At which strain along [010] under uniaxial stress does the density of ZnBi2O6 (Pmn2_1) reach 7.570 g/cm³, within 0.010 g/cm³? Calculations with PBE in VASP 6.6.1 should answer this. The available settings are -2.4, -1.2, 0, +1.2 and +2.4 %, and no others.

We start at 0 % and get 7.610 g/cm³. We are too high at the moment. Since stretching a crystal usually lowers its density, +1.2 % is the sensible next step. It comes out at 7.564 g/cm³. That matches 7.570 g/cm³ within the tolerance, so no more runs are needed.